Screening crystals of space group R-3m for a target minimum direct gap

We look for a crystal among 8 crystals of space group R-3m whose minimum direct gap is 2.39 eV, to within 0.10 eV. Each candidate is calculated in turn with RPBE, using Quantum ESPRESSO. Before these calculations, all structures were relaxed with PBE. Known values of the mean atomic mass for the candidates are collected in this table.

| candidate | mean atomic mass (u) |
|---|---|
| ScAlN2 | 24.99 |
| ScInN2 | 46.95 |
| ScGaN2 | 35.67 |
| HfSiO4 | 45.10 |
| SnPbTe2 | 145.28 |
| ZrSiO4 | 30.55 |
| Pb8TeSeS6 | 128.53 |
| BaMgC2O6 | 28.17 |

Among crystals of space group R-3m, a higher mean atomic mass has mostly gone together with a smaller minimum direct gap in earlier results. The search uses this as a guide.

1. For BaMgC2O6, the first crystal calculated, the result is 4.28 eV.
2. To bring the value down, we go to a higher mean atomic mass. The candidate ScInN2, at 46.95 u, gives 2.39 eV.

This is the crystal that was looked for, so the search ends here.